# Finding a chosen effective electron mass in one of the crystals that contain antimony

The task is to find a crystal with an effective electron mass of 0.124 mₑ, within 0.010 mₑ, among 10 crystals that contain antimony. Calculations run one by one with r2SCAN in VASP. The minimum direct gap of each candidate is known from earlier calculations. The table below lists them.

| candidate | minimum direct gap (eV) |
|---|---|
| SrCaGaSbO6 (I-4) | 2.561 |
| Ga4SbAsP2 (I-42m) | 0.973 |
| Sb2O3 (P-3m1) | 0.971 |
| Al3Ga3Sb4As2 (Pmm2) | 0.686 |
| Al2InSb2As (Cm) | 0.973 |
| CsMgSb (P4/nmm) | 1.229 |
| Na3SbS4 (I-43m) | 2.421 |
| SrSbH (R3m) | 1.779 |
| Al3Ga3Sb4As2 (Cm) | 0.752 |
| Al3Ga3SbAs5 (Cm) | 0.920 |

Known trend for crystals that contain antimony: minimum direct gap and effective electron mass mostly rise together. The choice of candidates follows this.

First: CsMgSb. Result: 0.307 mₑ.

The value is too high, so the search moves to a smaller minimum direct gap. Al3Ga3Sb4As2 (Pmm2) has 0.686 eV, and its result is 0.132 mₑ.

This is the crystal that was looked for. The search ends here.